**Setting the strain along [1-100] under uniaxial stress to obtain a given uniaxial stress for SiC (P3m1)**

To find where the uniaxial stress of SiC (P3m1) equals 7.2 GPa within 0.7 GPa, we vary the strain along [1-100] under uniaxial stress and calculate each setting with PET-OMat-S in UPET 0.3.1. We compute this quantity only at -1.6, -0.8, +0.8 and +1.6 %.

A first calculation at +0.8 % gives 3.6 GPa. Because more stretching needs more tensile stress and the present value is too low, we choose +1.6 % as the next setting. It gives 7.1 GPa. With this value inside the tolerance around the target of 7.2 GPa, the search concludes.